Locating the biaxial strain in the (010) plane at which NiGe (Pnma) reaches a set density

The question for NiGe (Pnma) is which biaxial strain in the (010) plane gives a density of 7.864 g/cm³ within 0.008 g/cm³. Runs with PBE in Quantum ESPRESSO settle it. We can run the calculation at -1, 0, +1 and +2 %, but not at any other setting.

We start at -1 % and obtain 8.015 g/cm³. The current result is too high, and stretching a crystal usually lowers its density. The search accordingly continues with +1 % and obtains 7.892 g/cm³. Since the last step fell short, we go on to +2 %, which returns 7.865 g/cm³. With this, the target is met and the search is complete.